**Finding the strain along [001] under uniaxial stress that gives WO3 (ReO3 type) the wanted density**

For WO3 (ReO3 type), I look for the strain along [001] under uniaxial stress that brings the density to 7.04 g/cm³, with a tolerance of 0.01 g/cm³. Each run is a PBEsol calculation in Quantum ESPRESSO 7.5. The settings at which I am able to carry out runs are -2, -1, 0, +1 and +2 %.

At +1 % the calculation gives 6.91 g/cm³.

My result is too low at this point. Since stretching a crystal usually lowers its density, the next setting should be 0 %. It gives 6.97 g/cm³.

From the last two runs, a straight line suggests about -1.2 %. I take -1 %, the nearest available setting, which gives 7.03 g/cm³.

That is close enough to the target of 7.04 g/cm³, and I stop after three runs.